So, for K3Cr2AgO8 (P-3m1), we're looking for the share of K replaced by Rb where the volume per atom comes out at 18.54 Å³, within 0.09 Å³. Each run is a MACE-MPA-0 calculation in MACE. Our options for the calculation are 0, 33.3, 66.7 and 100 %. Any answer has to be one of these.

First we try 66.7 %, which gives 18.26 Å³.
This falls short of the target. One result alone doesn't tell us which way to go, so a second run at 33.3 % follows and gives 17.57 Å³.
Since that was the wrong way, the next setting is 100 %, on the other side, with 18.71 Å³.
Between 66.7 % and 100 % the result crosses 18.54 Å³, but those are neighbouring settings and neither lands within the tolerance. We stop here. The best we have is 100 %, giving 18.71 Å³, and a linear estimate puts the crossing at about 87 %.